## The band gap of K2PdCl6 (Fm-3m) as a function of thickness of a film with (111) faces

Using PBE in VASP 6.6.1, we search for the thickness of a film with (111) faces that gives K2PdCl6 (Fm-3m) a band gap of 1.311 eV, within a tolerance of 0.010 eV. In this set of calculations, runs are possible at 5.7, 11.5, 17.2 and 23 Å and nowhere in between.

A first run at 5.7 Å comes out at 1.477 eV. We started at the edge of the range and landed too high. From here the search can only go one way, so we try 17.2 Å. This gives 1.246 eV. With the target enclosed by 5.7 Å and 17.2 Å, we pick 11.5 Å from between them and get 1.313 eV. This lands close enough to 1.311 eV, and we stop.